Which of 12 crystals of space group Cc has a band gap of 3.28 eV within 0.10 eV? To answer this, the band gap was calculated candidate by candidate using TPSS in VASP 6.6.1. The structures used in these calculations had previously been relaxed with r2SCAN. For all candidates, the mean atomic mass is already known and is given in the following table.

| candidate | mean atomic mass (u) |
|---|---|
| YNbZn2O6 | 40.86 |
| YMg2NbO6 | 32.64 |
| WMoN2 | 76.95 |
| Al3GaP4 | 34.32 |
| Mg2SiGeO6 | 24.53 |
| Ca2YNbO6 | 35.80 |
| YNbMn2O6 | 38.77 |
| YNbCd2O6 | 50.26 |
| Al3GaSb4 | 79.71 |
| GaAl3N4 | 25.84 |
| GaAl3As4 | 56.29 |
| WSnO5 | 54.65 |

Earlier results for crystals of space group Cc show that those with a higher mean atomic mass mostly have a smaller band gap. This trend guided the choice of candidates. For YMg2NbO6, the first candidate, the calculated band gap is 3.57 eV. The value lies above the target. Ca2YNbO6, whose mean atomic mass is higher at 35.80 u, was calculated next and gives 3.53 eV. This is above the target, so a crystal with a higher mean atomic mass was chosen next: YNbZn2O6, whose mean atomic mass is 40.86 u. It gives 3.24 eV. This crystal meets the criterion, and the search stops here.